Search among crystals that contain titanium for a given Debye temperature

Sought: which of 10 crystals that contain titanium has a Debye temperature of 520.91 K, within 9.00 K. The Debye temperature is calculated with PET-OMat-S in UPET 0.3.1, one candidate at a time. The candidates and their volume per atom, taken from earlier calculations:

| candidate | volume per atom (Å³) |
|---|---|
| Hf3Ti2NbN6 (Amm2) | 10.9 |
| Ti2Al2CoNiRh2 (Cmmm) | 13.6 |
| HfTiV2Si4 (Pm) | 14.6 |
| TiVMnRu (P4mm) | 13.3 |
| ZrTi2NbN4 (P4/mmm) | 10.7 |
| Ti2Ni2SiGe (R3m) | 14.8 |
| TiTaN2 (P-3m1) | 10.5 |
| HfTiGa4 (Pmmm) | 17.1 |
| Ti2CoSi (F-43m) | 13.6 |
| Y3TiO6 (P-62m) | 17.3 |

Among crystals that contain titanium, a larger volume per atom has mostly gone with a lower Debye temperature in earlier results. The choice is guided by this.

The first candidate is ZrTi2NbN4, with a Debye temperature of 698.02 K. Too high. Next comes HfTiV2Si4, whose volume per atom is larger (14.6 Å³). Result: 520.87 K. With this, a crystal matching the target of 520.91 K is identified. The search ends here.